### Finding the strain along [100] under uniaxial stress that gives Si2GeSnO8 (Immm) a chosen band gap

For Si2GeSnO8 (Immm), we search for the strain along [100] under uniaxial stress that brings the band gap to 5.37 eV, allowing a deviation of 0.02 eV. All runs use PBE0@PBE in GPAW. The structures were not relaxed with the same method: that step was done earlier with r2SCAN. Only the following settings are available for runs: -2, -1, 0, +1 and +2 %.

The first run, at +2 %, gives 5.10 eV. An initial calculation at the limit of the range gave a value below the target. Only settings in one direction are therefore left, and 0 % follows with 5.26 eV. If the value changes linearly, the target lies at about −1.4 %. So we take −1 %, the nearest setting, and find 5.34 eV. We moved in the right direction, but not far enough. The next run, at −2 %, gives 5.42 eV. The available settings −2 % and −1 % are neighbours, and the target of 5.37 eV lies between their results, yet neither result is within the tolerance. The closest of the two is −1 %, with 5.34 eV. A straight line between the two results reaches the target at about −1.4 %.